Problem: which of 14 crystals of space group C2/m has a mean nearest-neighbour distance of 2.552 Å, within 0.040 Å? I calculate the mean nearest-neighbour distance with SevenNet-l3i5 in SevenNet 0.13.0, one candidate at a time.

Known in advance is the mean atomic mass of each candidate, as follows.

| candidate | mean atomic mass (u) |
|---|---|
| Y2ScInN4 | 49.20 |
| Pb6Se5S | 139.18 |
| K8LiAlP4 | 33.61 |
| Ni2PdPt | 104.72 |
| Al4CdSnO8 | 33.36 |
| Ta2Cl | 132.45 |
| TaPb2SbS6 | 90.95 |
| Li2ZnGeO4 | 26.99 |
| Mg5ZnO6 | 23.57 |
| Ta2Nb3P5 | 79.55 |
| Ba3CdFe2O6 | 61.01 |
| NbAlO4 | 30.65 |
| Co2Rh3Ru | 87.94 |
| Sr2TaSnO6 | 57.09 |

Earlier results for crystals of space group C2/m show that those with a higher mean atomic mass mostly have a larger mean nearest-neighbour distance. I use this to choose the next candidate.

My first choice is Li2ZnGeO4, which gives 1.993 Å.

Too low. I move to a higher mean atomic mass and choose Co2Rh3Ru (87.94 u), which gives 2.589 Å.

The result is within the tolerance, so this is the crystal I wanted.